Find which of 15 films that contain zirconium has a density of states near the Fermi level within 0.030 states/eV per atom of 0.645 states/eV per atom. Each candidate is calculated in turn, using PBEsol in Quantum ESPRESSO 7.5. The following table lists the mean nearest-neighbour distance for each candidate, taken from earlier calculations.

```
candidate        crystal structure                     film  mean nearest-neighbour distance (Å)
Zr6CN5(010)                   Cmmm                   20.6 Å                               2.2469
ZrTi4N5(001)                  Immm                   15.2 Å                               2.0627
ZrSi(100)                     Pnma                    3.5 Å                               2.5451
ZrTiSiGe(010)               P2_1/m                    7.4 Å                               2.5434
ZrV2N3(10-10)                P-3m1                    7.8 Å                               1.9633
Zr2Ti3N5(001)                 C2/m                    9.8 Å                               2.0524
Zr2Ir(101)                  I4/mcm                    8.5 Å                               2.6466
Zr2Ti2CrN5(010)               Immm                    6.5 Å                               2.1102
Zr2TiN3(10-10)               P-3m1                    8.2 Å                               2.0819
ZrTiNbN3(010)                 Imm2                    8.8 Å                               2.1212
ZrP2(010)                     Pnma                    7.0 Å                               2.4338
ZrPtSi2(100)                Pmn2_1                    6.1 Å                               2.5333
Zr4AsN3(10-10)                   –  11 Å, As at the surface                               2.3375
ZrTa2(100)                  I4/mmm                    8.4 Å                               2.7654
ScZrCu2(110)                P4/mmm                    6.8 Å                               2.6864
```

Among films that contain zirconium, a larger mean nearest-neighbour distance has mostly gone with a higher density of states near the Fermi level in earlier results, and we use this to choose. The first candidate is ZrTi4N5(001). Its density of states near the Fermi level comes out at 0.453 states/eV per atom. The value is too low. Moving to a larger mean nearest-neighbour distance, Zr6CN5(010) (2.2469 Å) gives 0.281 states/eV per atom. For Zr6CN5(010) the value moved the wrong way, so the mean nearest-neighbour distance is clearly not the only factor. The search carries on. Since the value falls short of the target, we choose a larger mean nearest-neighbour distance: ZrTiSiGe(010) (2.5434 Å), which gives 0.651 states/eV per atom. We have found the crystal matching 0.645 states/eV per atom, after three runs.